Finding the strain along [001] under uniaxial stress that gives AlTlF4 (P4/mmm) a target mean nearest-neighbour distance

At which strain along [001] under uniaxial stress does the mean nearest-neighbour distance of AlTlF4 (P4/mmm) reach 1.9999 Å, within 0.0007 Å? Calculations with PET-OMAD-S in UPET answer this. Calculations are available only at the following settings: -1.5, 0, +1.5 and +3 %.

A first calculation at 0 % yields 1.9903 Å. So far the result is too low. It is known that stretching a crystal usually moves its atoms apart. The search therefore continues with +1.5 % and obtains 1.9951 Å. Drawing a straight line through the last two results puts the target near +3.0 %. At the nearest setting, +3 %, the result is 2.0002 Å. Here the result meets the tolerance, and the search ends.